A maximum zone-centre phonon frequency without LO shift of 307.06 cm⁻¹, within 20.00 cm⁻¹, is the target for a search among 9 crystals of space group P2/m. Each candidate is calculated in turn with PET-OMAD-S in UPET 0.3.1. Values of mean atomic mass, already known, are tabulated for the candidates below.

\begin{tabular}{lr}
\hline
candidate & mean atomic mass (u) \\
\hline
HfW3O8 & 72 \\
Nb2PNO & 49 \\
Cu5Pt & 85 \\
Li2ScTaSe4 & 69 \\
Y2ScAlN4 & 38 \\
Li2ScTaTe4 & 94 \\
TiTa2W3 & 160 \\
Li2ScTaS4 & 46 \\
Zr2TiN3 & 45 \\
\hline
\end{tabular}

Among crystals of space group P2/m, a higher mean atomic mass has mostly gone with a lower maximum zone-centre phonon frequency without LO shift in earlier results. The choice of candidate is guided by this.

A value of 233.86 cm⁻¹ is calculated for the first candidate, TiTa2W3. With the result too low, Li2ScTaTe4 is calculated next, as its mean atomic mass of 94 u is lower. The value obtained is 297.00 cm⁻¹. The target of 307.06 cm⁻¹ is met, so this is the crystal that was looked for.